### Searching crystals that contain gallium for a given shear modulus

Which of 12 crystals that contain gallium has a shear modulus of 47.47 GPa, to within 3.00 GPa? The shear modulus is calculated with PET-OMAD-S in UPET, one candidate at a time. Each candidate has a known mean nearest-neighbour distance from earlier calculations. They are as follows.

| candidate | structure | mean nearest-neighbour distance (Å) |
|---|---|---|
| Sc2GaBiN4 | C2/m | 2.189 |
| AlGaIn5BP8 | Pm | 2.331 |
| Al6GaBP8 | P-42m | 2.251 |
| Ga3In3Sb2AsP3 | Cm | 2.482 |
| ZrHf3Ga2 | Fmm2 | 2.767 |
| Ga2In3As3P2 | R3m | 2.485 |
| AlGa3B2P6 | Cm | 2.123 |
| Al7Ga | P4/mmm | 2.834 |
| ScGaCu2 | Heusler | 2.641 |
| GaInTeS | Pmn2_1 | 2.594 |
| ScAl3Ga2N6 | P3m1 | 1.922 |
| Ga2Tl2Te3Se | Cmmm | 2.759 |

Earlier results suggest a rule for crystals that contain gallium. Those with a larger mean nearest-neighbour distance mostly show a lower shear modulus, and the next candidate is picked accordingly.

1. Starting with AlGa3B2P6, the result is 58.18 GPa.
2. Since the value is too high, Al6GaBP8 is chosen for its larger mean nearest-neighbour distance of 2.251 Å. Its result is 49.44 GPa.

The crystal matches the target of 47.47 GPa, so no further crystals need checking.